The strain along [0001] under uniaxial stress is sought at which the maximum zone-centre phonon frequency without LO shift of Li2NbSbO6 (R-3) comes to 832.86 cm⁻¹ (tolerance 0.70 cm⁻¹). Method: PBEsol in VASP. The search is restricted to the settings -0.75, 0, +0.75 and +1.5 %.

Start at −0.75 %, which gives 834.26 cm⁻¹. Since the first run, at an end setting, already gave a value that is too high, only one side is left. Next: +0.75 %, giving 827.72 cm⁻¹. The target lies between the results at −0.75 % and +0.75 %, so 0 % comes next and gives 830.55 cm⁻¹. Result: no setting found. 832.86 cm⁻¹ falls between the values for −0.75 % and 0 %. Closest: −0.75 % (834.26 cm⁻¹). Straight-line estimate: about −0.47 %.